# Screening crystals of space group P-3m1 for a given band gap

The aim was to find, among 12 crystals of space group P-3m1, a crystal whose band gap is 1.7 eV to within 0.1 eV. Each candidate was calculated separately using r2SCAN in GPAW. Structural relaxation was carried out separately, with PBEsol, prior to these calculations.

Each candidate's mean atomic mass, which was available beforehand, is given below.

| candidate | mean atomic mass (u) |
|---|---|
| Pb6SeS5 | 123.5 |
| ScAl2InO6 | 31.0 |
| TiTa2C3 | 74.3 |
| ScAlCu2O4 | 32.9 |
| NbW2 | 153.5 |
| KAgBr2 | 76.7 |
| Al3Cu2 | 41.6 |
| K2GeF6 | 29.4 |
| InFe2Rh3 | 89.2 |
| Ba2NiPtSe6 | 100.2 |
| Rb2ZnNiCl6 | 50.8 |
| Pb3Se2S | 135.3 |

Earlier results for crystals of space group P-3m1 show that those with a higher mean atomic mass mostly have a smaller band gap, and this is used to guide the choice of candidates.

The calculation for ScAl2InO6, the first candidate, gives 3.6 eV.

Since the result is above the target, I chose a crystal with a higher mean atomic mass, namely TiTa2C3 (74.3 u), which gave 0.0 eV.

Draw a straight line through the last two points. It reaches the target at a mean atomic mass of roughly 53.9 u. Rb2ZnNiCl6, at 50.8 u, is the closest match left. It gives 2.5 eV.

After three runs, the search has not found a suitable crystal. The results and the guiding rule place the wanted mean atomic mass between 50.8 u and 74.3 u, yet no candidate left to try lies in that interval. The nearest value came from Rb2ZnNiCl6, with 2.5 eV.